# Search over share of Cd replaced by Mg for a target band gap of CdS (zinc blende)

Which share of Cd replaced by Mg gives CdS (zinc blende) a band gap of 2.625 eV within 0.100 eV? Calculations with PBEsol in VASP 6.6.1 answer this. Only 0, 25, 50, 75 and 100 % can be used as settings for the runs.

The search begins at 100 %, with a result of 3.330 eV.
Too high a value from the first run, made at the outermost setting, leaves one side to search. Running 75 % next yields 2.618 eV.
This meets the target within the tolerance, which ends the search.